One by one, 12 crystals that contain zinc can be calculated with TASK in GPAW. The question is which of them has a minimum direct gap of 3.57 eV, within 0.10 eV. The structures themselves come from an earlier relaxation with r2SCAN.

For each candidate, the table below gives its mean atomic mass, which is known beforehand.

| candidate | structure | mean atomic mass (u) |
|---|---|---|
| ZnGeO3 | Pnma | 37 |
| Zn4TeSe2S | Cm | 72 |
| Zn2BeSe2S | Imm2 | 55 |
| ZnBeSe2 | Pmn2_1 | 58 |
| ZnO2 | Pa-3 | 32 |
| Zn6Te3Se2S | P3m1 | 80 |
| ZnSiO3 | R-3c | 28 |
| LiZnSb | P6_3mc | 65 |
| ZnP2 | P2_1/c | 42 |
| ZnO | wurtzite | 41 |
| ZnTe | wurtzite | 96 |
| ZnSiN2 | Pna2_1 | 30 |

A pattern from earlier results for crystals that contain zinc helps here: those whose mean atomic mass is higher mostly have a minimum direct gap that is smaller.

The first candidate is ZnGeO3, with a minimum direct gap of 3.43 eV. The value falls short, which calls for a lower mean atomic mass. Next comes ZnO2, with 32 u, and it yields 3.62 eV. The value lies within the tolerance, which makes this crystal the answer to the search.